### Finding the biaxial strain in the (0001) plane that gives Al4C3 (R-3m) a chosen mean nearest-neighbour distance

The aim here is to find the biaxial strain in the (0001) plane at which the mean nearest-neighbour distance of Al4C3 (R-3m) reaches 1.996 Å, to within 0.002 Å. This was done with calculations using PBE in VASP. Only a fixed set of settings was available for the calculations, namely -3, -1.5, 0, +1.5 and +3 %, so the answer has to be one of these.

Starting at 0 % gives a value of 1.974 Å.
It is known that stretching a crystal usually moves its atoms apart. As the result up to this point was too low, this pointed towards +1.5 %, which gave 1.985 Å.
The last two runs, joined by a straight line, point to about +3.0 %. At +3 %, the closest setting to that, the value is 1.996 Å.
The result is within the tolerance of the target, so the search finished after three runs.